## Density of Pb4TeSeS2 (R3m) as a function of biaxial strain in the (0001) plane

The aim is to find the biaxial strain in the (0001) plane at which Pb4TeSeS2 (R3m) has a density of 7.74 g/cm³ within 0.01 g/cm³, using PBE calculations in VASP 6.6.1. Runs are available only at -3, -2, -1 and 0 %.

We begin at -3 % and obtain 7.91 g/cm³. Because stretching a crystal usually lowers its density, a value that is too high calls for a move toward -2 %. That run gives 7.83 g/cm³. A linear estimate from the last two runs puts the target near -0.9 %. The closest setting available is -1 %, and it yields 7.75 g/cm³. The search is complete after three runs, since this value is within the tolerance.